The aim is to find which of 13 crystals of space group Im-3 has a lattice parameter a of 8.12 Å, within 0.08 Å. The lattice parameter a is calculated for one candidate at a time with PBE in VASP.

The mean atomic mass is already known for each candidate and is listed in the table below.

```
candidate	mean atomic mass (u)
CaV4Sb12	100.29
HoFe4As12	75.73
TbFe4Sb12	108.44
LaRu4As12	84.84
EuOs4Sb12	139.65
CaTi4Cu3O12	30.71
LaRu4Sb12	117.90
KCr4Sb12	100.48
BaCu3Ru4O12	46.21
La12CdNi6	112.18
TbMn4Sb12	108.22
LaRu4P12	53.82
LaFe4Sb12	107.26
```

For crystals of space group Im-3, earlier results show that a higher mean atomic mass mostly goes with a larger lattice parameter a, and the choice of candidates followed this trend.

We start with CaV4Sb12, which gives a lattice parameter a of 9.63 Å. Because this is too high, we move to a lower mean atomic mass and calculate BaCu3Ru4O12, whose mean atomic mass is 46.21 u. This gives 7.54 Å. A linear estimate from the last two results points to a mean atomic mass of about 61.22 u. The closest remaining candidate is LaRu4P12, with 53.82 u, which gives 8.11 Å. The result matches the target of 8.12 Å within the tolerance, so this crystal is the one sought.